### Dependence of the mean nearest-neighbour distance of TaNbSe8 (P422) on the biaxial strain in the (001) plane

The question here is which biaxial strain in the (001) plane gives TaNbSe8 (P422) a mean nearest-neighbour distance of 2.5618 Å, within 0.0020 Å. It is answered by a series of PBE calculations in GPAW. Calculations are available only at the settings -2.25, -1.5, -0.75 and 0 %.

The first run, at 0 %, gives 2.5976 Å. It is established that stretching a crystal usually moves its atoms apart. Since the value so far is too high, the search moved to −1.5 %, where the calculation gave 2.5735 Å.

From the last two runs, a linear estimate puts the target at roughly −2.23 %. At −2.25 %, the nearest setting available, the result is 2.5625 Å. The result falls within the tolerance, which ends the search after three runs.